Target density of AlCu (R-3m) and the strain along [0001] under uniaxial stress that yields it

Calculations with PBEsol in VASP determine at which strain along [0001] under uniaxial stress the density of AlCu (R-3m) comes to 5.621 g/cm³ within 0.006 g/cm³. The available settings are limited to -1.2, 0, +1.2 and +2.4 %.

At 0 %, the first calculation yields 5.641 g/cm³. We know that stretching a crystal usually lowers its density. As the present value is too high, the search continues with +1.2 % and obtains 5.609 g/cm³. The search ends without a match. The neighbouring settings 0 % and +1.2 % bracket the target of 5.621 g/cm³, yet both results lie outside the tolerance. +1.2 % comes closest, at 5.609 g/cm³, and a straight line between the two results crosses the target near +0.7 %.